For MgAlInO4 (R3m), the task is to find the biaxial strain in the (0001) plane at which the minimum direct gap equals 2.807 eV to within 0.009 eV. The runs below are WC calculations done in SIESTA 5.4.2. The crystal structures were relaxed beforehand with PBEsol, a different method from the one used for these calculations. Keep in mind that the settings are fixed in advance. Only -0.8, 0, +0.8 and +1.6 % can be used.

We start at 0 %. This gives 2.746 eV.
We are below the target, but one run cannot tell us the direction. A second run at +0.8 % gives 2.687 eV.
If we draw a straight line through the last two results, it meets the target at roughly −0.83 %. We use the closest setting, −0.8 %, and obtain 2.804 eV.
This is within the tolerance, so the search ends after three runs.